At what biaxial strain in the (0001) plane does the band gap of MgCdTeS (P3m1) reach 0.49 eV, within 0.01 eV? Calculations with PBEsol in Quantum ESPRESSO 7.5 were used to find out. Calculations are available only at the following settings: -3.6, -2.4, -1.2 and 0 %.

At 0 %, the starting point, the result is 0.55 eV. The first run sat at one end of the available settings and its value came out too high. That leaves only the settings on one side, so the next run uses -1.2 %, which gives 0.52 eV. From the last two runs, a linear estimate places the target at about -2.4 %. At -2.4 %, the closest available setting, the result is 0.48 eV. That is close enough to the target of 0.49 eV, and the search ends.